### Which thickness of a film with (11-20) faces yields the wanted mean nearest-neighbour distance in Sb (R-3m)

At what thickness of a film with (11-20) faces does the mean nearest-neighbour distance of Sb (R-3m) reach 2.8677 Å, within 0.0010 Å? Calculations with PBEsol in SIESTA answer this. The choice of setting is limited to 4.3, 8.7, 13 and 17.3 Å.

We start at 8.7 Å and get 2.8844 Å. The result lies above the target. Which way to move is not yet clear, so a second run follows at 13 Å. It gives 2.8731 Å. The direction was right, the step too small. Next is 17.3 Å, which gives 2.8677 Å. This is within the tolerance. The search ends.